This section searches 12 crystals of two elements for a mean nearest-neighbour distance of 2.478 Å, with a tolerance of 0.030 Å. The calculations use PBEsol in SIESTA and proceed candidate by candidate. The table below lists the mean atomic masses of the candidates, which are already known.

| candidate | structure | mean atomic mass (u) |
|---|---|---|
| AuPd2 | CdI2 type | 137 |
| PtS2 | Fd-3m | 86 |
| Ti3Co4 | I4/mmm | 54 |
| SiGe | P-6m2 | 50 |
| AuSn | P4/mmm | 158 |
| Si7Ge | Pmm2 | 34 |
| AsTe | zinc blende | 101 |
| K4As3 | Cmcm | 54 |
| Hf3As4 | I-43d | 119 |
| MoO2 | rutile | 43 |
| TlBr | rock salt | 142 |
| LuN2 | fluorite | 68 |

Among crystals of two elements, a higher mean atomic mass has mostly gone with a larger mean nearest-neighbour distance in earlier results. The search uses this to choose among the candidates.

For TlBr, the first candidate, the calculation yields 3.290 Å.

Since the value is too high, the next candidate should have a lower mean atomic mass. For SiGe (50 u), the result is 2.399 Å.

This is too low, so a crystal with a higher mean atomic mass comes next. It is Ti3Co4, with a mean atomic mass of 54 u, and it gives 2.487 Å.

With this result the target is met within the tolerance. This crystal is the answer, and the search took three runs.